This section searches for the thickness of a film with (001) faces that brings the mean nearest-neighbour distance of TiB (Pnma) to 2.022 Å, to within 0.004 Å, using SevenNet-l3i5 calculations in SevenNet 0.13.0. Only the settings 4.5, 6.8, 9.1 and 11.3 Å are available for runs.

The result of the first run, at 6.8 Å, is 2.008 Å. The value is too low, but one run alone does not show the direction. A run at 11.3 Å follows and gives 2.035 Å.

Between 6.8 Å and 11.3 Å the value passes the target, so 9.1 Å is tried next and gives 2.023 Å. The target, 2.022 Å, is reached within the tolerance, so the search ends.